# Determination of the thickness of a film with (100) faces that gives HfMoO5 (Pmn2_1) the required electron affinity

At which thickness of a film with (100) faces does HfMoO5 (Pmn2_1) attain an electron affinity of 5.08 eV, within a tolerance of 0.05 eV? Calculations with PBEsol in GPAW are used to answer this. The set of admissible settings is restricted to 3.8, 5.7, 7.7 and 9.6 Å.

Starting at 5.7 Å, the value obtained is 4.76 eV.

Being below the target, this result calls for a second run to show the direction of change. At 3.8 Å, the value is 4.49 eV.

Since the previous step led away from the target, the setting is moved to the other side, to 7.7 Å, where the result is 5.10 eV.

This value agrees with the target of 5.08 eV within the tolerance, so no further run is required.